Finding one of the crystals that contain fluorine with the wanted minimum direct gap

Our aim was to identify, among 12 crystals that contain fluorine, a crystal with a minimum direct gap of 1.368 eV to within 0.200 eV. Each candidate's minimum direct gap was calculated in turn with PBE in VASP 6.6.1.

For each of the candidates, the formation energy is available from previous calculations, as shown below.

```
candidate                  formation energy (eV/atom)
CsBiF6 (R-3)                                    -2.23
Cs2GeF6 (Fm-3m)                                 -2.77
Al2GaF9 (P4/mmm)                                -3.20
LiAgF2 (R-3m)                                   -1.97
PtF4 (Fdd2)                                     -1.24
BaCaF4 (P4/mmm)                                 -3.87
Cs3TiF7 (P4/mbm)                                -3.17
Ca3PbF8 (Pm-3m)                                 -3.53
BaAgF3 (cubic perovskite)                       -2.38
LaF3 (Pnma)                                     -4.17
CaHgI2F2 (R-3m)                                 -1.67
Ba3HfF10 (Pmmm)                                 -3.77
```

The selection was guided by the trend seen earlier for crystals that contain fluorine, in which a higher formation energy mostly comes with a smaller minimum direct gap. The search opened with CsBiF6, which gave 2.924 eV. The result was too high. We therefore chose a candidate with a higher formation energy, PtF4 with -1.24 eV/atom, and obtained 1.253 eV. That matches the target of 1.368 eV, and the search was complete.